Which of 8 films that contain sulfur has an ionisation energy of 6.102 eV, to within 0.080 eV? To answer this, candidates are calculated one after another with PBE, using GPAW 26.7.0.

Earlier calculations give the following values of the mean nearest-neighbour distance for the candidates.

```
candidate         crystal structure                    film  mean nearest-neighbour distance (Å)
Pb3SeS2(11-20)                P-3m1                   4.3 Å                               2.7458
Li4SiGeS6(010)                   Cm                  17.7 Å                               2.2470
ZrHfSO3(010)                      –  10 Å, S at the surface                               2.1819
MgMnS2(010)                      Cm                   3.6 Å                               2.3909
ZnCd2SeS2(11-20)               P3m1                   8.3 Å                               2.4376
CdSnS3(11-20)                   R-3                   9.9 Å                               2.4791
PbS(001)                  rock salt                   9.0 Å                               2.8961
LiMnS2(11-20)                  R-3m                   7.0 Å                               2.3825
```

Within films that contain sulfur, earlier results suggest that the ionisation energy is mostly lower where the mean nearest-neighbour distance is larger. The candidates are chosen with this in mind.

The first candidate is PbS(001), whose ionisation energy comes out as 4.489 eV.

Since the value falls short of the target, the next candidate was chosen with a smaller mean nearest-neighbour distance. This is CdSnS3(11-20), at 2.4791 Å, and the result was 6.409 eV.

As the value is too high, the search moved to a larger mean nearest-neighbour distance, taking Pb3SeS2(11-20) (2.7458 Å). The outcome was 4.811 eV.

The search has concluded without a match. On the basis of the results so far and the rule that guided the search, the wanted crystal should have a mean nearest-neighbour distance between 2.4791 Å and 2.7458 Å, but none of the untried candidates falls in that interval. The closest result was that of CdSnS3(11-20), at 6.409 eV.